Tuning the band gap of ScAl2BiO6 (I-42m) through the pressure

The question was at which pressure the band gap of ScAl2BiO6 (I-42m) reached 2.370 eV, within 0.009 eV. We answered it with LDA calculations in CP2K 2026.2. We did not relax the structures here. That had been done earlier with PBEsol. Runs were possible only at 0, 4, 8 and 16 GPa.

We started at 16 GPa. The result was 2.494 eV. The first run had used the setting at one end of the range. Its result was too high. Only settings on one side were left. The next was 4 GPa. It gave 2.387 eV. The result improved but did not reach the target. At 0 GPa, further along, we got 2.340 eV. 0 GPa and 4 GPa were neighbouring settings. The target of 2.370 eV lay between their results. Neither result was within the tolerance. The closer one was 4 GPa, at 2.387 eV. A straight line between the two results reached the target at about 2.6 GPa.